Matching the mean nearest-neighbour distance of La2CoCuSb4 (P-4m2) to a goal through the biaxial strain in the (001) plane

Using PBEsol in VASP, we look for the biaxial strain in the (001) plane that brings the mean nearest-neighbour distance of La2CoCuSb4 (P-4m2) to 2.855 Å, with a tolerance of 0.001 Å. The available settings are limited to -1.5, -0.75, 0, +0.75 and +1.5 %.

We start at 0 % and get 2.870 Å. Our current value is too high, and stretching a crystal usually moves its atoms apart. The search therefore moves to -0.75 %, which gives 2.865 Å. From a straight line through the previous two runs, the estimate is about -2.25 %. The next run is at -1.5 %, as near to it as we can get, giving 2.856 Å. That is within the tolerance, so the search ends here.

To close this part, the table below shows each of the runs in turn, in the order they were made.

| strain (%) | mean nearest-neighbour distance (Å) |
|---|---|
| 0 | 2.870 |
| -0.75 | 2.865 |
| -1.5 | 2.856 |